At what thickness of a film with (110) faces does the minimum direct gap of RbI (CsCl type) reach 3.240 eV, within 0.003 eV? Calculations with PBE+D4 in VASP answer this. PBEsol was used for the preceding structure relaxation. Calculations can be run at 9.2, 12.3, 15.4 and 18.5 Å and at no other settings.

The first run, at 9.2 Å, gives 3.148 eV. The first run sat at the edge of the available settings. It came out too low. Settings on only one side are left to try. The run with 15.4 Å gives 3.246 eV. Between 9.2 Å and 15.4 Å the value crosses the target. 12.3 Å is chosen from that interval. The result there is 3.239 eV. That is within the allowed distance from 3.240 eV. The search is complete.

The following table collects the runs discussed above, from first to last.

| thickness (Å) | minimum direct gap (eV) |
|---|---|
| 9.2 | 3.148 |
| 15.4 | 3.246 |
| 12.3 | 3.239 |